The goal is a maximum atomic spin moment of 4.20 μB, with a tolerance of 0.08 μB, among 13 sheets that contain manganese. We work through them one by one with PBE+D3(BJ) calculations in VASP 6.6.1. Earlier calculations give us the mean nearest-neighbour distance for each candidate. They are collected here:

\begin{tabular}{lrr}
\hline
candidate & form & mean nearest-neighbour distance (Å) \\
\hline
Mn4TeSe3 & single layer & 2.3920 \\
MnS2 & single layer & 2.2144 \\
MnFeTeSe & single layer & 2.4358 \\
MnGa2S4 & single layer & 2.3107 \\
MnInBiTe4 & 2 layers & 2.9093 \\
MnC2O6 & 2 layers & 1.3601 \\
Mn3CrO8 & single layer & 1.9155 \\
MnAlGaSe4 & single layer & 2.4350 \\
MnBi2Te4 & turned 180°, Te over Bi & 2.9685 \\
VMn3O8 & single layer & 1.9220 \\
Mn2CrO6 & single layer & 1.9151 \\
Mn2FeO6 & 2 layers & 1.9041 \\
VMn2SbTe5 & 2 layers & 2.8191 \\
\hline
\end{tabular}

So for sheets that contain manganese, the earlier results suggest a rule: when the mean nearest-neighbour distance is larger, the maximum atomic spin moment is mostly larger too. We use that to pick candidates.

Let's begin with Mn2CrO6. Its maximum atomic spin moment is 2.81 μB. The result is below the target, so we pick a crystal with a larger mean nearest-neighbour distance, namely VMn2SbTe5 at 2.8191 Å, and get 4.08 μB. The linear estimate says a mean nearest-neighbour distance of about 2.9045 Å. The best match left is MnInBiTe4, with 2.9093 Å, and it comes out at 4.09 μB. We're under the target, so the next candidate should have a larger mean nearest-neighbour distance. MnBi2Te4 has 2.9685 Å, and it comes out at 4.17 μB. That is within the tolerance, so this crystal is the one we were looking for, found after four runs.